The task is to find the biaxial strain in the (001) plane at which NiPt3Si2Ge2 (Pm) has a mean nearest-neighbour distance of 2.400 Å, to within 0.001 Å. The calculations use PBEsol in Quantum ESPRESSO. Only the settings -4.5, -3, -1.5 and 0 % are available for runs.

The search begins at 0 %, with a result of 2.409 Å. It is known that stretching a crystal usually moves its atoms apart. The value so far is too high, so the next run uses -3 %, with a result of 2.404 Å. The last two runs define a line that meets the target near -5.4 %. Running at -4.5 %, the nearest setting, gives 2.399 Å. The deviation from the target of 2.400 Å is within the tolerance, so no further runs are needed.